We want the density of Ta2C (CdI2 type) to come to 15.02 g/cm³, give or take 0.02 g/cm³, and we look for the biaxial strain in the (0001) plane that does this. Each run is a revPBE calculation in Quantum ESPRESSO. Keep in mind that runs are possible only at -1.5, -1, -0.5 and 0 %.

We start at 0 % and obtain 14.71 g/cm³.
The value so far is too low. Since stretching a crystal usually lowers its density, the next run uses −1 %, which gives 14.92 g/cm³.
The linear estimate from the two latest results is about −1.48 %. The closest setting to that is −1.5 %, which gives 15.03 g/cm³.
This is close enough to 15.02 g/cm³, so the search is complete after three runs.